For WMoN2 (P-3m1), the task is to find the biaxial strain in the (0001) plane at which the mean nearest-neighbour distance equals 2.174 Å to within 0.001 Å. The runs below are PBEsol calculations done in VASP. The runs can only be made at the following settings: 0, +1.2, +2.4 and +3.6 %.

At 0 %, the first run gives a value of 2.166 Å. At this point the value is too low. It is known that stretching a crystal usually moves its atoms apart, so the search moves to +1.2 %. The result there is 2.173 Å. With this result close enough to 2.174 Å, the search ends after two runs.